### Band gap across crystals that contain arsenic: locating a target value

To find a crystal with a band gap of 2.2 eV within 0.1 eV among 10 crystals that contain arsenic, candidates are calculated one after another with r2SCAN in the unnamed plane-wave code. Values of the mean nearest-neighbour distance, known from earlier calculations, are given for each candidate in the table below.

```
candidate          mean nearest-neighbour distance (Å)
AlGa5AsP5 (Cm)                                   2.314
ThAs (rock salt)                                 3.006
AlIn2BAs4 (Cm)                                   2.327
Al3AsP2 (P-4m2)                                  2.392
Ge2As2O (Cmc2_1)                                 2.058
CaBiAsO6 (P312)                                  1.939
Ga3In2As5 (I-4m2)                                2.504
AlGa3AsN3 (P3m1)                                 1.988
Nb8As3P5 (Cm)                                    2.554
Sn2AsP (P4/mmm)                                  2.828
```

The choice is guided by earlier results for crystals that contain arsenic: in these, a larger mean nearest-neighbour distance mostly comes with a smaller band gap.

The search opens with AlIn2BAs4, at 0.0 eV. Since the result falls short of the target, the next choice is CaBiAsO6, whose mean nearest-neighbour distance of 1.939 Å is smaller. It yields 2.2 eV. This crystal meets the target of 2.2 eV, so the search ends after two runs.